Dependence of the mean nearest-neighbour distance of ScIn3O6 (R3) on share of In replaced by Ga

The question is at which share of In replaced by Ga the mean nearest-neighbour distance of ScIn3O6 (R3) comes to 2.085 Å to within 0.010 Å. It is answered by calculations with PBEsol in CP2K 2026.2. Calculations can be carried out at the following settings only: 0, 33.3, 66.7 and 100 %.

Starting at 100 %, the calculation yields 1.954 Å.
Since the result at the extreme setting was already too low, the search continues on the one remaining side with 66.7 %, which gives 1.978 Å.
Right direction, insufficient step. Next run at 33.3 %: 2.052 Å.
Not far enough yet. The next setting, 0 %, lies further in the same direction and returns 2.111 Å.
At this point the search stops without success. The results for the adjacent settings 0 % and 33.3 % lie on either side of the target of 2.085 Å, but neither is within the tolerance. Setting 0 % is the closer, with 2.111 Å. Drawing a straight line between the two results gives about 15 % for the target.